At which biaxial strain in the (001) plane does the mean nearest-neighbour distance of Ga2O3 (C2/m) come to 1.871 Å, within 0.001 Å? This is determined with PET-OMAD-S in UPET. No settings other than -1.5, 0, +1.5 and +3 % were considered in the runs.

A first run at +1.5 % gives 1.875 Å. So far the value is too high. -1.5 % is tried next, since stretching a crystal usually moves its atoms apart. It gives 1.860 Å. The target is estimated at about +0.7 % by a straight line through the last two points. A run at 0 %, the nearest available setting, gives 1.868 Å. The target of 1.871 Å falls between the results for 0 % and +1.5 %, which are adjacent settings, yet neither result is within the tolerance. 0 % comes closest, at 1.868 Å. A straight line between the two results gives about +0.6 %.